Question: which of these 9 crystals of space group Pmn2_1 reaches a formation energy of -0.1219 eV/atom, within 0.0300 eV/atom? We answer it with PBE+D3(BJ) in GPAW 26.7.0, one candidate per run.

Earlier calculations provide one more number per candidate, the volume per atom. See the table.

```
candidate  volume per atom (Å³)
WTe2                       24.5
NbSbTe4                    27.3
Al2SbAs                    25.7
WMoTe4                     24.3
WMoS4                      17.6
VReTeS3                    18.2
WMoSe4                     20.2
W2SeS3                     18.0
Bi2PICl2                   30.7
```

For crystals of space group Pmn2_1, earlier results show that a larger volume per atom mostly goes with a higher formation energy. We use this to pick the next candidate.

Candidate 1 is WMoTe4. We get a formation energy of -0.1771 eV/atom. The result is too low, so we go to a larger volume per atom. The next candidate is Al2SbAs (volume per atom 25.7 Å³). We get -0.2298 eV/atom. The rule of thumb fails for Al2SbAs. Its result moved away from the target. So the volume per atom alone does not decide it. We go on. As the result falls short of the target, we turn to a crystal with a larger volume per atom, namely NbSbTe4 (27.3 Å³), which yields -0.1427 eV/atom. So this crystal is the one we wanted. We stop.